### Adjusting biaxial strain in the (11-20) plane to reach a chosen volume per atom in Li2ZnCdF6 (R3)

This search varies the biaxial strain in the (11-20) plane for Li2ZnCdF6 (R3). The target volume per atom is 11.73 Å³, within 0.01 Å³. Each run is a calculation with vdW-DF2 in SIESTA. The choice of setting is limited to -1.5, -1, -0.5 and 0 %.

The first run, at -0.5 %, gives 11.65 Å³.

Result so far: too low. From physics, stretching a crystal usually gives it more volume. The search therefore continues with 0 %, which gives 11.72 Å³.

The result is close enough to the target. No further run is needed.